The task is to identify, from 11 crystals of space group Cm, a crystal whose minimum direct gap equals 3.4 eV within 0.2 eV. I proceed candidate by candidate, calculating the minimum direct gap with G0W0@PBE in VASP. Before these calculations, I relaxed the structures with a different method, r2SCAN.

The following table shows the mean atomic mass for each candidate, known in advance.

```
candidate   mean atomic mass (u)
BaSrTi2O6                  41.67
Mg5PbSe3S3                 55.15
AlGaB2N4                   21.79
Si3Ge5                     55.93
HfTi3O8                    37.51
MgSnS3                     47.84
AlGaIn2O6                  42.23
AlGaIn4N6                  53.34
AlGa2InAs4                 72.62
Al3SbAs2                   58.76
KPH2SO3                    19.02
```

For crystals of space group Cm, previous results indicate that the minimum direct gap is mostly smaller when the mean atomic mass is higher. This tells me which candidate to take next. The first candidate is HfTi3O8, with a minimum direct gap of 4.1 eV. As the value is too high, I went on to AlGaIn2O6, whose mean atomic mass of 42.23 u is higher. The calculation gives 3.4 eV. This is the crystal I was looking for, so the search ends here, after two runs.